The question for CoNiW2 (Pmmm) is at which share of W replaced by Fe its lattice parameter b reaches 3.54 Å, within 0.01 Å. We answer it with PBEsol calculations in VASP 6.6.1. The choice is restricted to the settings we can actually run, which are 0, 25, 50, 75 and 100 %.

Starting point: 50 %, which gives 3.63 Å. Too high so far. One run is not enough to know which way to go, so a second one at 0 % follows, giving 3.68 Å.

That moved away from the target, so we switch to the other side and try 75 %. Result: 3.53 Å. That is inside the tolerance, so the search stops here after three runs. Interpolated between runs, the setting for exactly 3.54 Å comes to about 72.5 %.